# Searching among crystals that contain silicon for a wanted Debye temperature

The task is to find, among 16 crystals that contain silicon, one whose Debye temperature is 310.23 K, within 20.00 K. Candidates are calculated one after another with PET-OMat-S in UPET.

For each candidate, the volume per atom from earlier calculations is listed here.

| candidate | volume per atom (Å³) |
|---|---|
| HfV2WSi4 (Pm) | 14.56 |
| Si5PbN8 (I-4) | 10.93 |
| ScRe2SiC (Cmcm) | 15.08 |
| Mg4SiGeO8 (P3m1) | 11.09 |
| TiPt7Si5Ge3 (Pm) | 16.00 |
| SiSnC2 (I-42d) | 13.10 |
| Mg4SiGe3N8 (P1) | 11.76 |
| V4Ni4Si3Sn (P-43m) | 14.45 |
| Ag6WSiO8 (R3) | 15.96 |
| CoNiIrSi6 (Imm2) | 13.88 |
| Si3GeC2 (P6_3mc) | 13.16 |
| Zr3NiSi4 (Pm) | 16.63 |
| CeDyFe2Si2 (P4mm) | 17.83 |
| TiMoSi2 (P-6m2) | 15.00 |
| Hf4TiSi2GeO16 (P-4m2) | 11.54 |
| SiGe5Sn6 (Cm) | 29.71 |

Earlier results for crystals that contain silicon point to a trend. A larger volume per atom mostly comes with a lower Debye temperature, so we pick candidates accordingly. The first candidate is Si3GeC2, with a Debye temperature of 553.68 K. That result is too high, so a crystal with a larger volume per atom comes next: CeDyFe2Si2, whose volume per atom is 17.83 Å³. It gives 318.81 K. That matches the target within the tolerance. This crystal is the one we were looking for.